Searching among crystals of space group Imm2 for a given minimum direct gap

Candidates from a set of 10 crystals of space group Imm2 are calculated in turn, with LDA in FLEUR, until one has a minimum direct gap within 0.02 eV of 0.90 eV. Prior to the calculations, each structure was relaxed using PBEsol.

Listed below is the mean atomic mass, already available, for each candidate.

| candidate | mean atomic mass (u) |
|---|---|
| Ga2BP3 | 41 |
| Si2Ge3Sn | 65 |
| Al2InSb3 | 89 |
| YSc2In2N5 | 48 |
| Al2GaSb2P | 66 |
| MgZn2O3 | 34 |
| Cd3Te2Se | 112 |
| In2BP3 | 56 |
| Al2BP3 | 26 |
| Zn3TeSeS | 72 |

In earlier results for crystals of space group Imm2, the mean atomic mass and the minimum direct gap mostly move in opposite directions: a higher mean atomic mass comes with a smaller minimum direct gap. The search uses this.

The search starts with Ga2BP3, which gives 1.02 eV.

The result exceeds the target. The next candidate should have a higher mean atomic mass, and In2BP3, at 56 u, is chosen. It yields 0.46 eV.

The last two results, taken on a straight line, point to a mean atomic mass near 44 u. The next candidate is therefore YSc2In2N5, at 48 u, which gives 0.91 eV.

The target was 0.90 eV. This crystal meets it within the tolerance, so the search stops here.